Which of 14 crystals that contain platinum has a mean nearest-neighbour distance of 2.80 Å, within 0.02 Å? We calculated the mean nearest-neighbour distance with MACE-MPA-0 in MACE, one candidate at a time.

The known values of the mean atomic mass for the candidates are given in the following table.

| candidate | mean atomic mass (u) |
|---|---|
| In4AuPt (R-3m) | 142 |
| Pt2Ru2Si3Ge (Pm) | 94 |
| PdPt5Sn8 (P2/m) | 145 |
| PdPt3Si8 (C2/m) | 76 |
| CoPt3Ge4 (Pm) | 117 |
| TiPtGe (half-Heusler) | 105 |
| CoPtSiGe (P2_1) | 89 |
| InAuPtSn (F-43m) | 156 |
| CoNi2Pt3 (P4/mmm) | 127 |
| Pd3Pt (Cu3Au type) | 129 |
| CePtSi2 (Cmcm) | 98 |
| Zr4NiPt3Ge4 (R3m) | 108 |
| MnFe2Ni7Pt2 (Pmmm) | 81 |
| FeCo2Pt (P4/mmm) | 92 |

The choice of candidates was guided by earlier results for crystals that contain platinum, in which a higher mean atomic mass mostly goes with a larger mean nearest-neighbour distance. For InAuPtSn, the first candidate, the calculation yields 2.98 Å. As the result exceeds the target, we turned to a crystal with a lower mean atomic mass, namely Pd3Pt (129 u), which yields 2.79 Å. With 2.79 Å, Pd3Pt meets the target of 2.80 Å after two runs.